Search among 11 crystals that contain magnesium for a formation energy of -1.0118 eV/atom (tolerance 0.0600 eV/atom). Each candidate run separately, PBE in VASP 6.6.1.

Candidates with their mean nearest-neighbour distance, as calculated before:

```
candidate   structure  mean nearest-neighbour distance (Å)
MgCuO2         P4/mmm                               2.1107
MgAuP           P-62m                               2.5972
MgCdCo2O4          Pm                               2.0044
MgZn3O4            Cm                               1.9941
SrCa3Mg8         P3m1                               3.2840
Mg3TeO2         P-3m1                               2.3561
MgAg3            Cmmm                               2.8960
Mg2Ag5           C2/m                               2.8996
MgF2             Pa-3                               2.0423
MgCd3Se2S2      P-42m                               2.5584
MgZn4CdO6        P3m1                               2.0076
```

For crystals that contain magnesium, earlier results give a trend: where the mean nearest-neighbour distance is larger, the formation energy is mostly higher. The choice of candidates follows this.

Start with MgZn3O4: -1.7481 eV/atom. This is too low, so the next candidate has a larger mean nearest-neighbour distance: Mg3TeO2, with 2.3561 Å. It gives -1.6277 eV/atom. To bring the result up, MgAuP is calculated next, with a larger mean nearest-neighbour distance of 2.5972 Å. It gives -0.3176 eV/atom. From the last two results, linearly, target at mean nearest-neighbour distance ≈ 2.4694 Å. MgCd3Se2S2 comes closest with 2.5584 Å and gives -0.7981 eV/atom. End of search, no crystal found. Bounds on mean nearest-neighbour distance implied by the results and the guiding rule: 2.3561 Å to 2.5584 Å. No untried candidate lies inside these bounds. Closest: MgCd3Se2S2 (-0.7981 eV/atom).